# Choice of biaxial strain in the (0001) plane for a set maximum zone-centre phonon frequency without LO shift of ZrTiN2 (P-6m2)

The question is at which biaxial strain in the (0001) plane the maximum zone-centre phonon frequency without LO shift of ZrTiN2 (P-6m2) reaches 685.02 cm⁻¹, within 0.60 cm⁻¹. Calculations with PBEsol in VASP 6.6.1 answer it. Only the settings -1.5, -0.75, 0, +0.75 and +1.5 % are available for runs.

Run one is at 0 %. It gives 679.74 cm⁻¹. The value is too low. One run gives no direction. The second run, at +0.75 %, yields 676.40 cm⁻¹. By a linear estimate, the target lies near -1.19 %. The next run uses -1.5 %, which is nearest. It gives 684.97 cm⁻¹. This value counts as a match for the target of 685.02 cm⁻¹. The search ends here.